The biaxial strain in the (0001) plane is sought at which the density of Sc4AlN5 (R-3m) reaches 4.58 g/cm³, within 0.01 g/cm³. This is answered by calculations with PET-MAD-S 1.6 in UPET. The runs are limited to -3.6, -2.4, -1.2 and 0 %.

The search is started at −2.4 %. The result is 4.49 g/cm³.

The present value is too low. The side to search is set by a known relation: stretching a crystal usually lowers its density. Accordingly −3.6 % is used. It yields 4.58 g/cm³. The target of 4.58 g/cm³ is therefore reached within the tolerance. The search stops here.